This search identifies, among 9 crystals that contain indium, a crystal whose effective electron mass equals 0.127 mₑ within 0.010 mₑ, calculating one candidate at a time (PBEsol, FLEUR). The calculations use structures previously relaxed with r2SCAN. Each candidate's minimum direct gap, taken from earlier calculations, is listed in the table.

| candidate | minimum direct gap (eV) |
|---|---|
| CaIn2O4 (spinel) | 2.1 |
| LuInN2 (I4_1/amd) | 1.1 |
| InAlSb2 (P3m1) | 0.3 |
| Y3Sc2InN6 (P-3m1) | 1.0 |
| AlInO3 (Imma) | 1.9 |
| InAlSb2 (R3m) | 0.3 |
| LiInO2 (I4_1/amd) | 2.5 |
| Sc4InN5 (Immm) | 0.8 |
| Ga3In2P5 (R3m) | 0.7 |

Guided by earlier results, in which crystals that contain indium with a larger minimum direct gap mostly show a larger effective electron mass, the search proceeds accordingly.

For LiInO2, the first candidate, the effective electron mass is 0.285 mₑ. The value is too high. LuInN2, with a smaller minimum direct gap (1.1 eV), gives 0.133 mₑ. The search stops here: this is the crystal sought.